## Finding the share of Sn replaced by Si at which MgSnN2 (P3m1) reaches a wanted volume per atom

We look for the share of Sn replaced by Si at which MgSnN2 (P3m1) has a volume per atom of 12.702 Å³ (to within 0.200 Å³), using PBE+D3 in SIESTA. Runs can be performed at 0, 33.3, 66.7 and 100 %, but not at any intermediate setting.

The first calculation, at 100 %, yields 11.033 Å³.

Our first choice was an extreme setting, and its result was too low. All remaining candidates therefore lie on one side, and 66.7 % comes next, with a result of 11.979 Å³.

Drawing a straight line through the latest two points puts the target near 41 %. At 33.3 %, the closest setting, the result is 13.218 Å³.

No available setting meets the tolerance. The neighbours 33.3 % and 66.7 % bracket the target of 12.702 Å³, and 33.3 % comes closest at 13.218 Å³. Linear interpolation puts the target near 47 %.